## Screening crystals that contain caesium for a target band gap

Using PBE+D3(BJ) in CP2K, candidates from 9 crystals that contain caesium are calculated one after another until one has a band gap of 6.0 eV, within 0.1 eV.

Candidates and their mean nearest-neighbour distance, known from earlier calculations:

```json
[
  {"candidate": "CsK2Na", "structure": "P4/mmm", "mean nearest-neighbour distance (Å)": 4.3146},
  {"candidate": "Cs2KTeH", "structure": "P4/mmm", "mean nearest-neighbour distance (Å)": 3.0787},
  {"candidate": "Cs3I2Br", "structure": "C2/m", "mean nearest-neighbour distance (Å)": 3.8506},
  {"candidate": "Cs2GeF6", "structure": "Fm-3m", "mean nearest-neighbour distance (Å)": 2.1526},
  {"candidate": "Cs3GaCl6", "structure": "Fm-3m", "mean nearest-neighbour distance (Å)": 2.7906},
  {"candidate": "CsRbSr2Cl6", "structure": "Amm2", "mean nearest-neighbour distance (Å)": 2.9796},
  {"candidate": "CsMgCl3", "structure": "P6_3/mmc", "mean nearest-neighbour distance (Å)": 2.7493},
  {"candidate": "CsPbIF2", "structure": "Pmmm", "mean nearest-neighbour distance (Å)": 2.8286},
  {"candidate": "CsKF2", "structure": "P4/mmm", "mean nearest-neighbour distance (Å)": 2.8933}
]
```

Earlier results for crystals that contain caesium show that those with a larger mean nearest-neighbour distance mostly have a smaller band gap. This guides the choice here.

CsPbIF2 is run first and yields 2.9 eV.

The result falls short, so the search moves to a smaller mean nearest-neighbour distance: Cs2GeF6 (2.1526 Å) yields 6.0 eV.

The match to 6.0 eV identifies this crystal as the one sought. Two runs were made in all.